The task is to find the pressure at which Sr2ZrO4 (I4/mmm) has a volume per atom of 14.98 Å³, within 0.06 Å³, using rigid-ion Morse in LAMMPS 22 Jul 2025. Calculations are available only at the following settings: 0, 4, 8 and 12 GPa.

Starting at 0 GPa, the value comes out as 15.84 Å³. The result is too high, and because pressure lowers the volume per atom, the next setting is 8 GPa. It yields 14.95 Å³. The target of 14.98 Å³ is thus met within the tolerance, and the search stops here.